Calculations with PET-MAD-S 1.6 in UPET are used to find the biaxial strain in the (110) plane for which Li2S (antifluorite) attains a density of 1.698 g/cm³, to within 0.006 g/cm³. The settings considered here are restricted to -1.5, 0, +1.5 and +3 %.

The search is begun at 0 %, where 1.657 g/cm³ is found.

It is known that stretching a crystal usually lowers its density. With the current value too low, the calculation was therefore repeated at -1.5 %, which yielded 1.698 g/cm³. The result is therefore sufficiently close to the target of 1.698 g/cm³, and no further runs were needed.